The aim is to locate the pressure for which the effective electron mass of Sr2CrN3 (P-1) comes to 1.04 mₑ within 0.01 mₑ, using PBEsol in VASP 6.6.1. We can run the calculation at 0, 3, 6 and 12 GPa and at no other setting.

A first calculation at 0 GPa comes out at 1.22 mₑ. The first run used the setting at the very end of the range, and its result was too high, so the search continued with the settings on the only side left, beginning with 6 GPa. It gave 1.11 mₑ. From a straight line through the last two runs, the target should be met at around 9.8 GPa. The closest setting is 12 GPa, and it gives 1.05 mₑ. This is close enough to the target of 1.04 mₑ, and the search ends after three runs.